Dependence of the volume per atom of YAlN2 (P3m1) on biaxial strain in the (0001) plane

Target: a volume per atom of 14.67 Å³ ± 0.02 Å³ for YAlN2 (P3m1). Parameter varied: biaxial strain in the (0001) plane. Method: PET-OMat-S, UPET 0.3.1. The available settings are limited to -2, -1, 0, +1 and +2 %, and each run uses one of these.

Starting at 0 %, the calculation yields 14.49 Å³.

The current result is too low. It is known that stretching a crystal usually gives it more volume, so the search moves to +1 %, where the value is 14.62 Å³.

Not far enough yet. The next setting, +2 %, lies further in the same direction and returns 14.74 Å³.

At this point the search stops without success. The results for the adjacent settings +1 % and +2 % lie on either side of the target of 14.67 Å³, but neither is within the tolerance. Setting +1 % is the closer, with 14.62 Å³. Drawing a straight line between the two results gives about +1.4 % for the target.

Each of the runs described is set out in the table that follows, in the order performed.

```
strain (%)  volume per atom (Å³)
0                          14.49
1                          14.62
2                          14.74
```